At which strain along [0001] under uniaxial stress does PbTe (NiAs type) have a mean nearest-neighbour distance of 3.293 Å, within 0.001 Å? Calculations with r2SCAN in VASP 6.6.1 provide the answer. We cannot choose the setting freely, because runs are possible only at -2, -1, 0, +1 and +2 %.

We start at 0 % and obtain 3.288 Å.
As stretching a crystal usually moves its atoms apart, and the present value is too low, the search moves towards +2 %. With this setting we obtain 3.297 Å.
A linear estimate based on the last two runs places the target at roughly +1.1 %. At +1 %, the closest setting we can use, the result is 3.293 Å.
Since this lies within the tolerance, no further runs are needed. In total the search took three runs.

All of the runs discussed so far are collected in the following table in the order they were carried out.

| strain (%) | mean nearest-neighbour distance (Å) |
|---|---|
| 0 | 3.288 |
| 2 | 3.297 |
| 1 | 3.293 |